For Sc3RuC4 (Immm), the aim is a volume per atom of 11.027 Å³ within 0.020 Å³. The biaxial strain in the (001) plane is varied, and each setting is calculated with PET-MAD-S 1.6 in UPET 0.3.1. We were able to run the calculations at -3, -2, -1 and 0 %, and at no other settings.

Starting at 0 %, we obtain 11.512 Å³. Because stretching a crystal usually gives it more volume, a result that is too high tells us which side of the range to try next. We therefore choose −1 % and obtain 11.347 Å³.

A straight line through the last two runs reaches the target at about −2.9 %. The nearest available setting is −3 %, which gives 11.024 Å³. The result is close enough to the target of 11.027 Å³, and the search stops after three runs.